At what pressure does the volume per atom of BaPbSO2 (P4/mmm) come to 19.69 Å³, within 0.06 Å³? To answer this, we ran calculations with PBE in GPAW at a sequence of settings. Our runs are restricted to 0, 1.5, 3 and 4.5 GPa, which means any answer must come from among these points.

A first run at 4.5 GPa yielded 19.39 Å³. Since pressure lowers the volume per atom, and the value found so far was too low, the search shifted to 3 GPa, where the result was 19.72 Å³. This lies within the tolerance, so the search ended here after two runs.